# Li3NbS4 (P-43m): the share of S replaced by Te required for a specified longitudinal speed of sound

The question addressed here was at which share of S replaced by Te the longitudinal speed of sound of Li3NbS4 (P-43m) would equal 3.3 km/s to within 0.1 km/s. It was answered with PBEsol calculations in GPAW. The grid of settings comprised 0, 25, 50 and 75 % only.

At 75 %, the initial calculation yielded 2.1 km/s. Since the result from the extreme setting used first was too low, all remaining candidates lay on one side of it. The run with 25 % followed and yielded 2.8 km/s.

The change was in the right direction but insufficient. Continuing to 0 % gave 3.3 km/s. The value was within the tolerance, and the search was complete after three runs.